For TaS2 (single layer), the biaxial strain in its plane is sought at which the mean nearest-neighbour distance equals 2.4601 Å to within 0.0020 Å. The runs are done with PBE in CP2K 2026.2. Runs are available only at -2.4, -1.2, 0, +1.2 and +2.4 %.

At 0 %, the first result is 2.4787 Å. So far the value was too high. The next setting, -2.4 %, lies on the side indicated by the fact that stretching a crystal usually moves its atoms apart. Its result was 2.4587 Å. The target of 2.4601 Å is met within the tolerance, and the search is complete. The runs, interpolated, put exactly 2.4601 Å at about -2.23 %.